The question is at which biaxial strain in the (11-20) plane the mean nearest-neighbour distance of Ga2In3As5 (R3m) reaches 2.5335 Å, within 0.0010 Å. I answered it with PBEsol calculations in VASP. For this one, runs can be done at -0.8, 0, +0.8 and +1.6 % and nowhere in between.

A first calculation at 0 % comes out at 2.5251 Å.

The value so far is too low. Since stretching a crystal usually moves its atoms apart, the next setting to try is +0.8 %, and that gives 2.5330 Å.

The result is within the tolerance around the target, which ends the search after two runs.